We are looking for a crystal among 13 point defects in crystals that contain platinum with a change in volume per atom of 1.8 %, give or take 0.1 %. Each candidate is calculated in turn with rev-vdW-DF2 in CP2K 2026.2.

Here is the distance to the site's neighbours of each candidate, taken from earlier calculations.

\begin{tabular}{lrrr}
\hline
candidate & crystal structure & defect & mean distance to neighbours (Å) \\
\hline
SrPt3P & P4/nmm & Ba-doped, cell of 30 atoms & 3.3662 \\
HfPt3Te4Se4 & P3m1 & P-doped, cell of 36 atoms & 2.3807 \\
Pt2WMo & Pmm2 & 25\% Au & 2.8106 \\
PtTeSe & C2/m & 25\% In & 2.7761 \\
PtSb2 & Pa-3 & 12.5\% Pb & 2.8488 \\
PdPtTe2 & R3m & 12.5\% As & 2.4740 \\
PtMoTe4 & P-6m2 & Nb-doped, cell of 24 atoms & 2.8275 \\
Pt3Se4S2 & P3m1 & Cl-doped, cell of 36 atoms & 2.6111 \\
Al2PtRu & Heusler & 25\% Ga & 2.6288 \\
Pt3Pb & Cu3Au type & Al-doped, cell of 32 atoms & 2.7972 \\
ZrPtTeS3 & P3m1 & 16.7\% As & 2.4967 \\
Al3Ni2Pt & Cmmm & 8.33\% Ga & 2.7419 \\
ZrTiPt2Te8 & P2/m & 12.5\% Bi & 2.8164 \\
\hline
\end{tabular}

To choose among the candidates, we lean on earlier results for point defects in crystals that contain platinum. In those, a larger distance to the site's neighbours mostly came with a larger change in volume per atom.

1. The first candidate, P-doped HfPt3Te4Se4, gives −1.8 %.
2. That is too low, so we pick a crystal with a larger distance to the site's neighbours next: PtSb2 with 12.5% Pb, whose distance to the site's neighbours is 2.8488 Å. It gives 1.8 %.

So this crystal matches within the tolerance, and the search stops here.